# A beginner's guide to choosing among crystals that contain platinum by transverse speed of sound

Using PET-OMat-S in UPET 0.3.1, we calculate the transverse speed of sound of one candidate at a time, looking among 15 crystals that contain platinum for one that gives 1.7 km/s within 0.1 km/s.

Earlier calculations give the volume per atom for every candidate, as shown in the following table.

| candidate | volume per atom (Å³) |
|---|---|
| Fe4Ni2PdPt (P4/mmm) | 12.562 |
| Ni6Pt (R-3m) | 11.721 |
| Ag2Au2Pt (P2/m) | 17.200 |
| Ni6PtIrSi8 (Pm) | 12.907 |
| CoPdPt (Imm2) | 14.135 |
| Fe2NiPtB4 (Pm) | 8.690 |
| AlCoNiPt (Pmm2) | 12.722 |
| Al3CoNiPt (P4mm) | 12.786 |
| CuPtSn2 (P-3m1) | 20.134 |
| MnPtAs (half-Heusler) | 18.086 |
| NbPtIrMo5 (Pmm2) | 15.881 |
| Pd3PtGe4 (Cmc2_1) | 16.692 |
| CoNi2Pt (R3m) | 12.333 |
| Fe2Co3Pt3 (P4mm) | 13.011 |
| MnFe4CoPt2 (P-6m2) | 12.760 |

For crystals that contain platinum, earlier results suggest that a larger volume per atom usually goes with a lower transverse speed of sound. This helps us decide which candidate to try.

The first candidate is Pd3PtGe4, and its transverse speed of sound comes out as 2.1 km/s. The result is above the target. Following the rule of thumb, we move to a larger volume per atom and choose MnPtAs (18.086 Å³), which gives 1.7 km/s. This is within the tolerance of the target, so this crystal is the one we were looking for.